The aim is to find, among 11 crystals of space group Pmm2, one whose bulk modulus comes to 101.9 GPa, within 6.0 GPa. I ran MACE-MPA-0 in MACE 0.3.16 for one candidate at a time. From earlier calculations I already have the volume per atom of every candidate. They are listed here:

```json
[
  {"candidate": "BaHf2PbO6", "volume per atom (Å³)": 14.76},
  {"candidate": "Zr4Hf3Pb", "volume per atom (Å³)": 23.14},
  {"candidate": "Zr3Co2Ni2Si5", "volume per atom (Å³)": 15.77},
  {"candidate": "Fe2Co3Ni2Pd", "volume per atom (Å³)": 11.93},
  {"candidate": "MgPbSeS", "volume per atom (Å³)": 27.06},
  {"candidate": "Fe2Ni6Pd3Pt", "volume per atom (Å³)": 12.75},
  {"candidate": "NbVN2", "volume per atom (Å³)": 9.96},
  {"candidate": "AlInSbAs", "volume per atom (Å³)": 29.44},
  {"candidate": "Ni2AgSn", "volume per atom (Å³)": 14.97},
  {"candidate": "FeNi2Rh", "volume per atom (Å³)": 12.18},
  {"candidate": "Ca2TiSnO6", "volume per atom (Å³)": 13.08}
]
```

Earlier results show that, among crystals of space group Pmm2, a larger volume per atom mostly goes with a lower bulk modulus. This guided which candidate I tried next. The search began with AlInSbAs, which gave a bulk modulus of 51.8 GPa. Since the result was too low, the next candidate needed a smaller volume per atom. I chose MgPbSeS, with 27.06 Å³, and got 36.2 GPa. The result for MgPbSeS moved away from the target, against the rule of thumb, so the volume per atom is not all that counts here. I carried on with the search regardless. Since the result was too low, the next candidate needed a smaller volume per atom. I chose Zr4Hf3Pb, with 23.14 Å³, and got 100.8 GPa. That matches the target of 101.9 GPa within the tolerance, which makes this crystal the one sought. The search took three runs.